At which pressure does the lattice parameter c of Al (P6_3/mmc) come to 9.1195 Å, within 0.0200 Å? This was determined from LDA calculations in VASP 6.6.1. Within this study, runs can be made at 0, 1.5, 3 and 6 GPa and at no other setting.

A first calculation at 0 GPa results in 9.3358 Å. At this stage the result was too high. It is known that pressure usually shortens the lattice parameters, so 1.5 GPa was chosen next, giving 9.2754 Å. From a straight line through the two most recent points, the target lies at roughly 5.4 GPa. At 6 GPa, the closest setting available, we obtain 9.0276 Å. At 3 GPa, the setting closest to the linear estimate of 4.3 GPa, the result is 9.1282 Å. No further settings were tried, as this value falls within the tolerance. The search thus required four runs.